To establish the biaxial strain in the (0001) plane at which the volume per atom of TaNbCN (P3m1) equaled 10.30 Å³ to within 0.04 Å³, a series of PBEsol calculations was run in VASP. Only the settings -2.4, -1.2, 0, +1.2 and +2.4 % were available for the calculations.

The first run, at 0 %, gave 10.68 Å³. The value obtained so far was too high. Since stretching a crystal usually gives it more volume, the search moved to -2.4 %, which gave 10.31 Å³. The result was accordingly accepted as matching the target of 10.30 Å³, and the search was stopped.